Searching crystals that contain barium for a given formation energy

Goal: a formation energy of -1.98 eV/atom, with a tolerance of 0.08 eV/atom. Candidates: 12 crystals that contain barium. Method: PBEsol in GPAW 26.7.0, one crystal per run. The volume per atom of every candidate is known from earlier calculations and listed below.

| candidate | structure | volume per atom (Å³) |
|---|---|---|
| BaTi2PbO6 | I4mm | 12.7 |
| Ba2VSbO6 | P4/mmm | 13.3 |
| Ba4Te3Se | Pm-3m | 40.5 |
| BaPdPb2O4 | I4/mmm | 16.5 |
| BaTiSe3 | Amm2 | 25.2 |
| Ba2CaMoO6 | Fm-3m | 14.6 |
| Ba2Hf2P3F3 | P-6m2 | 21.9 |
| BaInH3 | cubic perovskite | 15.3 |
| Ba4Bi3 | I-43d | 41.6 |
| Ba3SrBiSb | Imm2 | 41.5 |
| BaFeCoAs2 | I-4m2 | 19.0 |
| BaSrSb4O12 | P2/m | 15.1 |

Among crystals that contain barium, those with a larger volume per atom mostly have a higher formation energy, according to earlier results. The choice follows that.

BaTi2PbO6 comes first, with a formation energy of -2.77 eV/atom. Below target, so Ba2Hf2P3F3 is chosen for its larger volume per atom of 21.9 Å³. It yields -1.93 eV/atom. This is the crystal that was looked for.